To find the biaxial strain in the (111) plane at which SiGe5N8 (F-43m) attains a density of 6.12 g/cm³, within 0.02 g/cm³, we performed a series of PET-MAD-S 1.6 calculations with UPET 0.3.1. Since runs are possible only at 0, +1, +2 and +3 %, the answer is restricted to these values.

At 0 %, the initial run gives 6.23 g/cm³.

It is known that stretching a crystal usually lowers its density. As the current result was too high, this pointed to +2 % as the next setting, and the run there gave 6.02 g/cm³.

A straight line through the last two results reaches the target at about +1.0 %. The nearest available setting is +1 %, which gives 6.13 g/cm³.

This is close enough to the target of 6.12 g/cm³ to fall within the tolerance, which ended the search.